A target volume per atom for AlN (wurtzite): search over the biaxial strain in the (0001) plane

The biaxial strain in the (0001) plane is sought at which the volume per atom of AlN (wurtzite) reaches 10.31 Å³, within 0.03 Å³. This is answered by calculations with PBE in VASP. Only the settings -2, -1, 0, +1 and +2 % are available for runs.

The starting point is 0 %. There, 10.63 Å³ is found.

−1 % is chosen next. The reason is that the current value is too high and stretching a crystal usually gives it more volume. The run at −1 % gives 10.48 Å³.

By a linear estimate, about −2.1 % is needed. This is rounded to −2 %. There, 10.32 Å³ is obtained.

With this, the tolerance is met after three runs. No further runs are made.

The following table shows all runs described so far. Earlier runs are placed first.

| strain (%) | volume per atom (Å³) |
|---|---|
| 0 | 10.63 |
| −1 | 10.48 |
| −2 | 10.32 |